## Adjustment of strain along [0001] under uniaxial stress to reach a target net spin moment per atom in Sc2Fe17C3 (R-3m)

For Sc2Fe17C3 (R-3m), the strain along [0001] under uniaxial stress is sought at which the net spin moment per atom equals 1.287 μB within a tolerance of 0.006 μB. The net spin moment per atom is calculated with PBEsol using VASP. Calculations are available only at -1.2, 0, +1.2 and +2.4 %.

Initially, a run is made at 0 %. It returns 1.305 μB. This is above the target. As a single run does not show which direction to take, a second run is made at +2.4 %. It gives 1.357 μB. The last two results, joined by a straight line, point to about -0.8 %. The nearest available setting is used, at -1.2 %, and gives 1.277 μB. The search ends without a setting that satisfies the tolerance. Settings -1.2 % and 0 % are neighbours, and the target of 1.287 μB lies between their results. Of these, -1.2 % comes closest, at 1.277 μB. Interpolating linearly, the target would be reached near -0.8 %.